## Selection of a candidate from films that contain tellurium on the basis of electron affinity

The aim of this search is to identify, among 10 films that contain tellurium, one whose electron affinity equals 3.959 eV to within 0.040 eV. Each candidate was calculated individually with GPAW 26.7.0 at the PBEsol level. The following table lists, for each candidate, the band gap established in earlier calculations.

<table>
<tr><th>candidate</th><th>crystal structure</th><th>film</th><th>band gap (eV)</th></tr>
<tr><td>Hg2TeS(11-20)</td><td>P3m1</td><td>8.8 Å</td><td>0.9</td></tr>
<tr><td>BaSrTe2(110)</td><td>–</td><td>10 Å, Sr at the surface</td><td>1.6</td></tr>
<tr><td>Mg3TeSeS(100)</td><td>Imm2</td><td>8.5 Å</td><td>2.2</td></tr>
<tr><td>Ge3Te2S(010)</td><td>Cm</td><td>8.1 Å</td><td>0.7</td></tr>
<tr><td>GeTe(11-20)</td><td>R3m</td><td>4.2 Å</td><td>0.4</td></tr>
<tr><td>Pb4TeSe2S(100)</td><td>I4/mmm</td><td>6.2 Å</td><td>1.0</td></tr>
<tr><td>Mg2Cd3Te3Se2(010)</td><td>Cm</td><td>6.7 Å</td><td>1.8</td></tr>
<tr><td>Mg5Zn5Te4Se6(11-20)</td><td>–</td><td>10 Å, Te at the surface</td><td>2.2</td></tr>
<tr><td>As2Te2S(010)</td><td>Cm</td><td>3.9 Å</td><td>1.2</td></tr>
<tr><td>CdHg2Te3(010)</td><td>Imm2</td><td>6.9 Å</td><td>1.1</td></tr>
</table>

For films that contain tellurium, earlier calculations indicate that the electron affinity is mostly smaller where the band gap is larger. This relation informed the order in which candidates were examined.

1. Starting with Ge3Te2S(010), the calculated electron affinity is 4.097 eV.
2. This is too high, so a crystal with a larger band gap was chosen next: Hg2TeS(11-20), with a band gap of 0.9 eV. It gives 4.456 eV.
3. The result for Hg2TeS(11-20) moved away from the target, contrary to the rule of thumb, so the band gap is evidently not the only factor. Since the result is too high, a candidate with a larger band gap was selected, namely BaSrTe2(110) (1.6 eV), which gives 2.783 eV.
4. A straight line through the last two results puts the target at a band gap of about 1.1 eV. Of the remaining candidates, CdHg2Te3(010) comes closest (1.1 eV), and it gives 4.056 eV.
5. A linear estimate from the two most recent results places the target near a band gap of 1.1 eV. The nearest remaining candidate is As2Te2S(010), with 1.2 eV, which yields 3.940 eV.

This is the crystal sought, identified after five runs.